This section records a search among 9 crystals that contain iodine for one with a mean nearest-neighbour distance of 2.643 Å, within 0.030 Å. Each candidate was calculated in turn with MACE-MPA-0+D3(BJ) in MACE.

The table below gives the known mean atomic mass of every candidate.

| candidate | structure | mean atomic mass (u) |
|---|---|---|
| Ba2C2S2IN2Cl | Pm | 55 |
| Zn2PbI6 | R3m | 122 |
| Ag2IBr | P4mm | 106 |
| Mg4I5Br3 | Cm | 81 |
| Cs2GeI6 | Fm-3m | 122 |
| SbI3Cl8 | P-1 | 66 |
| Ba2SI2 | Ibam | 112 |
| TiNbI8 | C2 | 116 |
| PbI2 | P3m1 | 154 |

For crystals that contain iodine, earlier results indicate that a higher mean atomic mass mostly goes with a larger mean nearest-neighbour distance, and I chose the candidates with this in mind. My first calculation was for Ag2IBr. The result is 2.796 Å. Too high, so I looked for a lower mean atomic mass and took Mg4I5Br3 (81 u). The result is 2.789 Å. The result lies above the target, so the next candidate was SbI3Cl8, with a lower mean atomic mass of 66 u. Its result is 2.447 Å. Outcome of the search: no crystal found. Judging from the results and the rule I followed, the mean atomic mass of the wanted crystal should lie between 66 u and 81 u, yet no remaining candidate has a value there. Closest result: Mg4I5Br3, 2.789 Å.